The task is to find the biaxial strain in the (0001) plane that brings the Debye temperature of YScAlN3 (P3m1) to 794.59 K, within 3.00 K. Each run is a calculation with PBEsol in Quantum ESPRESSO. Calculations are available only at the following settings: -3, -2, -1 and 0 %.

At 0 %, the starting point, the value is 730.63 K.

The value from the first run is too low. That run used the outermost setting, so nothing lies further in that direction. We therefore turn to -2 %, and obtain 774.33 K.

A straight line through the two latest results suggests about -2.9 %. Since -3 % is the nearest setting, we run there. It gives 793.57 K.

This lies within the tolerance of the target, so the search ends.